At what biaxial strain in the (001) plane does the mean nearest-neighbour distance of Ni3PtSiGe3 (Pm) come to 2.370 Å, within 0.001 Å? This is settled by calculations with UPET using PET-OMat-S. It should be kept in mind that the available settings are limited to -3.6, -2.4, -1.2 and 0 %.

The search begins at 0 %, where the result is 2.375 Å. The result so far was too high, and since stretching a crystal usually moves its atoms apart, the next run used -1.2 %, which gave 2.370 Å. This value is within the tolerance of the target, so no further runs were needed, and the search was complete after two runs.